# Finding a crystal with a chosen electron affinity among films with (11-20) faces

This search covers 10 films with (11-20) faces. The target is an electron affinity of 2.50 eV, within 0.04 eV, calculated with LDA in VASP for one candidate at a time. Structural relaxation had been carried out earlier with PBEsol, not with the method of these calculations. The table below lists the band gap for each candidate, taken from earlier calculations.

| candidate | crystal structure | film | band gap (eV) |
|---|---|---|---|
| AlInSbAs(11-20) | R3m | 8.6 Å | 0.852 |
| Al3AsP2(11-20) | P3m1 | 9.8 Å | 0.820 |
| GeSnTeS(11-20) | R3m | 6.2 Å | 0.355 |
| In2TeC(11-20) | R3m | 3.9 Å | 1.042 |
| SiSnC2(11-20) | R3m | 6.6 Å | 0.412 |
| Y2SO2(11-20) | P-3m1 | 5.6 Å | 1.966 |
| InBP2(11-20) | R3m | 3.6 Å | 1.143 |
| AlInP2(11-20) | R3m | 8.0 Å | 1.347 |
| AlIn2AsP2(11-20) | P3m1 | 6.1 Å | 0.498 |
| LiAgCl2(11-20) | R3m | 6.0 Å | 2.787 |

For films with (11-20) faces, previous results indicate that the electron affinity is mostly smaller where the band gap is larger. Candidates are chosen accordingly.

First, GeSnTeS(11-20) is calculated, giving 4.37 eV.

Since the result is too high, Y2SO2(11-20) is chosen next for its larger band gap of 1.966 eV. The result is 2.48 eV.

The calculation for Y2SO2(11-20) gives 2.48 eV, which meets the target after two runs.